Search among crystals that contain gallium for a chosen band gap

We searched 16 crystals that contain gallium for one with a band gap of 0.9 eV, to within 0.1 eV. Candidates were calculated one after the other with SCAN in VASP. The geometries entering these calculations come from a prior relaxation with r2SCAN. The following table gives the known mean atomic mass of each candidate.

```
candidate,mean atomic mass (u)
Al2GaInSbN3 (P1),50.29
GaBAsP (R3m),46.61
Ga3Fe (P4_2/mnm),66.25
Y2Sc4AlGaN8 (P1),35.40
Ga6Sb2AsP3 (Pm),69.14
HfGa2MoO8 (Cm),45.16
Ga2Te5 (I4/m),111.06
Sc2AlGaN4 (I-4),30.33
Ga5Sb4P (P4/mmm),86.66
ZrGaNi (P-62m),73.21
AlGa2InO6 (R3),37.72
Ga2O3 (R-3c),37.49
ScGaCu2O4 (Imm2),38.22
Ga2InAs3 (Imm2),79.84
NbGaO4 (C2/m),37.77
GaInSb2 (P3m1),107.02
```

The choice is guided by earlier results for crystals that contain gallium: those with a higher mean atomic mass mostly have a smaller band gap.

We started with Ga2O3, which gives 3.4 eV.

The value lies above the target. A crystal with a higher mean atomic mass is therefore next: Ga5Sb4P, whose mean atomic mass is 86.66 u. It gives 0.0 eV.

Fitting a straight line to the last two results gives a mean atomic mass of about 73.64 u for the target. The next candidate is ZrGaNi (73.21 u), the nearest one remaining, which gives 0.0 eV.

The result falls short of the target, which points to a crystal with a lower mean atomic mass. For Al2GaInSbN3, with 50.29 u, the value is 0.0 eV.

The value lies below the target. A crystal with a lower mean atomic mass is therefore next: AlGa2InO6, whose mean atomic mass is 37.72 u. It gives 3.3 eV.

A linear estimate from the last two results places the target near a mean atomic mass of 46.86 u. The closest remaining candidate is GaBAsP, at 46.61 u, which gives 0.9 eV.

That matches the target of 0.9 eV, so this is the crystal sought, found after six runs.